We now seek, among 14 crystals that contain aluminium, a crystal with a volume per atom of 9.793 Å³, allowing 0.700 Å³. The volume per atom is obtained with MACE-MPA-0 in MACE 0.3.16 for one candidate after another. The table below gives the mean atomic mass of each candidate, which is known beforehand.

```
candidate	mean atomic mass (u)
AlGa3Sb2As2 (R3m)	79
Al2Fe3Mo3 (R-3m)	64
ScAlGa2N4 (P4mm)	33
AlGaCu2Se4 (I-4)	67
Al2GaP3 (Imm2)	36
Al3Cu4AgPt2 (Cm)	83
ScAlCu2O4 (P-6m2)	33
YAl3O6 (R3)	27
La3AlO6 (P3m1)	54
TiNbAl2Co2Pt2 (Pmmm)	88
AlGaMo6 (Pm-3)	84
Zr4MnAl7 (Amm2)	51
AlGa3AsN3 (Cm)	44
AlGa2In2SbAs4 (Cm)	82
```

The choice is guided by what earlier results show for crystals that contain aluminium: a higher mean atomic mass usually comes with a larger volume per atom.

For Al2GaP3, the first candidate, the calculation gives a volume per atom of 20.783 Å³.

Since the value is too high, the next candidate is YAl3O6, with a lower mean atomic mass of 27 u. Its result is 9.894 Å³.

With this, the crystal that matches the target of 9.793 Å³ has been found.